To find the biaxial strain in its plane that gives BiSbSe3 (single layer) a band gap of 0.428 eV (within 0.020 eV), I ran a series of PBEsol calculations in VASP. The set of settings is fixed at 0, +1.2, +2.4 and +4.8 %, and runs outside that set are not possible.

A first run at +4.8 % comes out at 0.206 eV. The first run used a setting at one end of the range, and its value came out too low. That leaves only the settings on one side, so the next run uses +2.4 %. It gives 0.392 eV. The direction was right, but the step was too short. At 0 % the result is 0.603 eV. The target lies between the results at 0 % and +2.4 %, so the next run is at +1.2 %, between the two. It gives 0.493 eV. Between the neighbouring settings +1.2 % and +2.4 % the result passes through 0.428 eV, but neither run lands within tolerance, so no setting qualifies. The nearest is +2.4 %, giving 0.392 eV. A linear estimate between the two places the target near +2.0 %.

Here are all the runs described above, in the order they were made:

| strain (%) | band gap (eV) |
|---|---|
| 4.8 | 0.206 |
| 2.4 | 0.392 |
| 0 | 0.603 |
| 1.2 | 0.493 |